Target: an electron affinity of 3.121 eV ± 0.020 eV for AlN (zinc blende). The setting varied is thickness of a film with (110) faces, and each run is a PBE+D3(BJ) calculation in VASP 6.6.1. The calculations use structures previously relaxed with a different method, PBE. The available settings are limited to 4.7, 6.2, 7.8 and 9.3 Å.

A first calculation at 4.7 Å returns 3.602 eV. The first run used a setting at one end of the available range, and its value was too high. Only settings on one side therefore remain, and the next is 6.2 Å, which gives 3.313 eV.

The last step went in the right direction but not far enough, so the next run is at 9.3 Å, further on. It gives 3.128 eV. As this is close enough to the target of 3.121 eV, no further runs were needed.

For reference, the runs are summarised below in the order in which they were performed.

\begin{tabular}{lr}
\hline
thickness (Å) & electron affinity (eV) \\
\hline
4.7 & 3.602 \\
6.2 & 3.313 \\
9.3 & 3.128 \\
\hline
\end{tabular}